The question here is which of 12 crystals of space group R3m has a band gap of 0.30 eV, within 0.04 eV. We calculate the band gap for one candidate at a time, using LDA (VWN) in FLEUR. The crystal structures had been relaxed with rev-vdW-DF2 before these calculations.

The table below lists the mean atomic mass of each candidate, which is already known.

| candidate | mean atomic mass (u) |
|---|---|
| GeSb2Te3Se | 111.1 |
| Ga2PF | 47.4 |
| GeBi2Te2Se2 | 129.1 |
| GaGe2BiTe5 | 118.0 |
| ReTe2 | 147.1 |
| MoSe2 | 84.6 |
| InSbTe2Se | 114.2 |
| MgPbS2 | 73.9 |
| Ge2Bi2Te5 | 133.5 |
| WSe2 | 113.9 |
| GeSe | 75.8 |
| CuPbTeS | 107.6 |

In crystals of space group R3m, as earlier results show, the band gap mostly decreases as the mean atomic mass becomes higher. This served as our guide in the search.

We start with ReTe2, which gives 0.00 eV. Too low, so we move to a lower mean atomic mass. The candidate GeBi2Te2Se2 has 129.1 u and gives 0.29 eV. Since this crystal meets the target, we stop here.